We look for the strain along [010] under uniaxial stress that gives TiWO4 (Cmmm) a mean nearest-neighbour distance of 1.9812 Å, within 0.0004 Å. Each run is a PBEsol calculation in VASP. You can run the calculation at 0, +0.8, +1.6 and +2.4 %, but at no other setting.

At 0 %, the first run gives 1.9714 Å. The current value is too low. Because stretching a crystal usually moves its atoms apart, the next setting is +0.8 %. This run gives 1.9763 Å.

A straight line through the last two runs reaches the target at about +1.60 %. The nearest available setting is +1.6 %. It gives 1.9811 Å. This is within the tolerance, so the search ends.